Tuning the volume per atom of Si2GeSnO8 (P1) through the strain along [001] under uniaxial stress

To see where the volume per atom of Si2GeSnO8 (P1) comes to 17.897 Å³ within 0.008 Å³, I varied the strain along [001] under uniaxial stress and calculated each case with rigid-ion Morse in LAMMPS 22 Jul 2025. Any run I do has to be at one of -0.8, 0, +0.8 and +1.6 %, as no other settings are possible.

My first run, at 0 %, gave 17.968 Å³. The value so far was too high. Since stretching a crystal usually gives it more volume, I knew which side to go to, and the next run at −0.8 % gave 17.901 Å³. This is close enough to 17.897 Å³, and the search ended with that run.